A crystal with a chosen maximum zone-centre phonon frequency without LO shift among crystals of space group Cmcm

Among 12 crystals of space group Cmcm, which one has a maximum zone-centre phonon frequency without LO shift of 855.88 cm⁻¹ to within 20.00 cm⁻¹? I find out by calculating candidates one by one with PBE, in VASP. The following table collects the mean nearest-neighbour distances of the candidates, taken from earlier calculations.

| candidate | mean nearest-neighbour distance (Å) |
|---|---|
| Li2AgSb | 2.79 |
| SrSnO3 | 2.20 |
| Li2AgP | 2.51 |
| BiAsO4 | 1.82 |
| CoB | 1.96 |
| CoSO4 | 1.57 |
| Ge3Pb | 2.56 |
| SrSi | 2.88 |
| Li2AgBi | 2.85 |
| CaSi | 2.77 |
| NbAsO4 | 1.89 |
| Li2AgAs | 2.62 |

Earlier results for crystals of space group Cmcm show that those with a larger mean nearest-neighbour distance mostly have a lower maximum zone-centre phonon frequency without LO shift, and I use this to guide the choice. A first calculation, for Li2AgBi, gives a maximum zone-centre phonon frequency without LO shift of 340.22 cm⁻¹. The value falls short of the target. Next comes NbAsO4, with a smaller mean nearest-neighbour distance of 1.89 Å, and it gives 797.80 cm⁻¹. A straight line through the last two results puts the target at a mean nearest-neighbour distance of about 1.77 Å. Of the candidates left, BiAsO4 comes nearest with 1.82 Å, and it gives 850.90 cm⁻¹. This crystal fits 855.88 cm⁻¹, and it ends the search after three runs.